# Screening crystals that contain selenium for a specified band gap

Among 12 crystals that contain selenium, a band gap of 0.30 eV, within 0.07 eV, is sought. Each candidate is calculated in turn with r2SCAN in VASP 6.6.1. The crystal structures had been relaxed with PBE before these calculations. The mean atomic mass of each candidate is already known:

| candidate | mean atomic mass (u) |
|---|---|
| CaZn3Se4 (Amm2) | 69.0 |
| Sn6SeS5 (C2/m) | 79.3 |
| LiCrSeS (R3m) | 42.5 |
| Tl3Se3N (R3m) | 123.4 |
| Cd2TeSe (P3m1) | 107.8 |
| ZnW6SiSe6 (P-6) | 119.3 |
| Cd3Hg2SeS4 (R3m) | 94.6 |
| TaSbSe5 (Cmcm) | 99.7 |
| Mg3Zn3Se5S (Cm) | 58.0 |
| Hg4TeSe2S (P3m1) | 140.0 |
| Sc2SeO2 (I4/mmm) | 40.2 |
| Hg2TeSe (R-3m) | 151.9 |

The choice is guided by earlier results for crystals that contain selenium: a higher mean atomic mass usually comes with a smaller band gap.

First candidate: Sc2SeO2. Its band gap comes out as 1.57 eV.

This is too high, so the next candidate has a higher mean atomic mass: TaSbSe5, with 99.7 u. It gives 0.00 eV.

Drawing a straight line through the two most recent results points to a mean atomic mass of roughly 88.3 u. Among the candidates left, Cd3Hg2SeS4 lies closest, at 94.6 u, and its calculation returned 0.35 eV.

That is close enough to the target, and this crystal is the one looked for.